### Search of crystals of two elements for a set value of effective hole mass

An effective hole mass of 1.8 mₑ, to within 0.1 mₑ, is sought among 9 crystals of two elements. Each candidate in turn is calculated with GLLB-SC in GPAW. The geometries were taken from an earlier relaxation with PBEsol. Values of the minimum direct gap for all candidates, obtained in earlier calculations, are collected in the table below.

\begin{tabular}{lrr}
\hline
candidate & structure & minimum direct gap (eV) \\
\hline
BAs & zinc blende & 3.863 \\
SrH2 & Pnma & 6.887 \\
Li3Sb & Fm-3m & 3.468 \\
Sn3N4 & I-43d & 1.258 \\
HfO2 & I4\_1/amd & 7.840 \\
Cs3Bi & Fm-3m & 2.405 \\
ZnSe & P6\_3mc & 2.391 \\
CaH2 & Pnma & 6.598 \\
BaH2 & Pnma & 6.090 \\
\hline
\end{tabular}

Earlier results for crystals of two elements show that those with a larger minimum direct gap mostly have a larger effective hole mass. This trend, which holds for crystals of two elements, guides the choice of candidates.

1. For BaH2, the first candidate, the effective hole mass comes out at 1.1 mₑ.
2. That falls short, so the next candidate is SrH2, with a larger minimum direct gap of 6.887 eV. The calculation gives 2.7 mₑ.
3. A straight line through the last two results puts the target at a minimum direct gap of about 6.439 eV. Of the candidates left, CaH2 comes closest (6.598 eV), and it gives 1.7 mₑ.

The search therefore ends here, after three runs, with this crystal as the answer.